The task is to find, among 10 crystals of space group P-42m that contain tin, one with a Young's modulus of 53.28 GPa to within 10.00 GPa. Candidates are calculated one by one with PET-OMat-S in UPET.

Values of the formation energy from earlier calculations are given for each candidate in the table below.

| candidate | formation energy (eV/atom) |
|---|---|
| Si5Sn2C | 0.3472 |
| CaCdCu4Sn2S8 | -0.5694 |
| LiMgPdSn | -0.5386 |
| Si14SnC | 0.1051 |
| MgCdCu4Sn2S8 | -0.5157 |
| GeSnC14 | 0.9939 |
| GeSnC6 | 1.1906 |
| Si14SnPb | 0.1298 |
| Si14GeSn | 0.0425 |
| Al5Au4Sn3 | -0.2853 |

In earlier results for crystals of space group P-42m that contain tin, those with a higher formation energy have mostly shown a higher Young's modulus. The search makes use of this.

The search begins with Si14GeSn, which gives 135.61 GPa.

The value lies above the target, so Al5Au4Sn3, whose formation energy of -0.2853 eV/atom is lower, is calculated next, giving 57.59 GPa.

That result is within the tolerance, and this crystal is therefore the one sought.